## Fe3Ni (C2/m): net spin moment per atom against biaxial strain in the (001) plane

The task is to determine the biaxial strain in the (001) plane that brings the net spin moment per atom of Fe3Ni (C2/m) to 1.503 μB, allowing a deviation of 0.010 μB. Each run is an LDA calculation in VASP. All structures had been relaxed with PBEsol before these calculations were made. Consider only -1.6, -0.8, 0, +0.8 and +1.6 %, since runs at any other setting are not possible here.

We begin at 0 % and obtain 1.524 μB. Since the value is too high and one run does not fix the direction, a second point is taken at +1.6 %. It gives 1.679 μB. The value moved away from the target, so we turn to −1.6 % on the other side. The result is 1.470 μB. The line through the two most recent results meets the target at roughly −1.09 %. Rounded to an available setting, this is −0.8 %, giving 1.498 μB. The value is accepted. In total, four runs were made.